## Selection of a crystal with a specified minimum direct gap from films that contain nitrogen

Among 11 films that contain nitrogen, one with a minimum direct gap of 2.66 eV, within 0.10 eV, was sought. The minimum direct gap was calculated for one candidate at a time with VASP at the PBE level.

The candidates are listed below together with their mean nearest-neighbour distance, taken from earlier calculations.

| candidate | crystal structure | film | mean nearest-neighbour distance (Å) |
|---|---|---|---|
| LiPN2(110) | I-42d | 9.7 Å | 1.719 |
| BN(110) | zinc blende | 5.1 Å | 1.487 |
| ZnSiN2(010) | Pna2_1 | 9.5 Å | 1.788 |
| LiZnN(110) | – | 10 Å, Li at the surface | 2.069 |
| CaCN2(11-20) | R-3m | 3.7 Å | 1.502 |
| YSc2Al2N5(100) | C2/m | 9.2 Å | 1.996 |
| Al3PN2(100) | Imm2 | 10.0 Å | 1.947 |
| Sc5AlN6(100) | C2/m | 9.4 Å | 2.075 |
| Ge2SiN4(010) | P2_1/m | 4.6 Å | 1.742 |
| LiSi2N3(110) | Cmc2_1 | 13.8 Å | 1.759 |
| InAlN2(110) | I-42d | 10.1 Å | 1.935 |

In earlier results for films that contain nitrogen, candidates with a larger mean nearest-neighbour distance mostly showed a smaller minimum direct gap. The search is directed accordingly.

For LiPN2(110), calculated first, the result was 3.08 eV.

A result above the target was obtained, so LiSi2N3(110) was selected, having a larger mean nearest-neighbour distance of 1.759 Å. The calculation gave 3.85 eV.

Contrary to the rule of thumb, the result for LiSi2N3(110) departed from the target. The mean nearest-neighbour distance alone is thus insufficient as a guide, and the search was continued. Since the last result was too high, a candidate with a larger mean nearest-neighbour distance was taken. For InAlN2(110) (1.935 Å), 1.12 eV was obtained.

A linear estimate from the last two results placed the target at a mean nearest-neighbour distance of about 1.836 Å. The nearest candidate left was ZnSiN2(010) (1.788 Å), which gave 2.60 eV.

The target of 2.66 eV is thus met within the tolerance, and the search is concluded after four runs.